**Finding a crystal with a chosen mean nearest-neighbour distance among crystals of space group P3m1**

Here we have 11 crystals of space group P3m1, and we look for one with a mean nearest-neighbour distance of 2.277 Å, within 0.030 Å. The mean nearest-neighbour distance is calculated for one candidate at a time with MACE-MPA-0+D3(BJ) in MACE.

We already have the mean atomic mass for all candidates, as listed here:

| candidate | mean atomic mass (u) |
|---|---|
| GdYO3 | 58.83 |
| In4Sb2AsP | 101.09 |
| LaAlO3 | 42.78 |
| HfSeS | 96.51 |
| SrMg2CO | 32.85 |
| La5ScO9 | 58.90 |
| ScAlN2 | 24.99 |
| ZnPbSeS | 95.90 |
| Zn2SbI | 94.86 |
| Mg3ZnO4 | 25.29 |
| YScInN3 | 48.45 |

Earlier results tell us something useful about crystals of space group P3m1: when the mean atomic mass is higher, the mean nearest-neighbour distance is mostly larger as well. This guides which candidate we pick.

For Zn2SbI, the first one we try, the mean nearest-neighbour distance is 2.637 Å. We are above the target, which points to a lower mean atomic mass. The next candidate is GdYO3, with a mean atomic mass of 58.83 u, and it gives 2.292 Å. This crystal matches the target of 2.277 Å, so we are done after two runs.